We searched for the pressure that brings the density of PdIr3SiGe (Pmma) to 15.397 g/cm³ within 0.040 g/cm³, calculating each setting with PET-OMAD-S in UPET. Calculations are available only at 0, 3, 6, 9 and 12 GPa, so the answer is limited to these settings.

Starting at 3 GPa, we obtain 15.586 g/cm³. It is known that pressure raises the density. As the value so far is too high, the search turned to 0 GPa, where the result was 15.389 g/cm³. The result falls within the tolerance, so no further runs are needed. In total the search took two runs. An interpolation between the runs puts the point of exactly 15.397 g/cm³ near 0.12 GPa.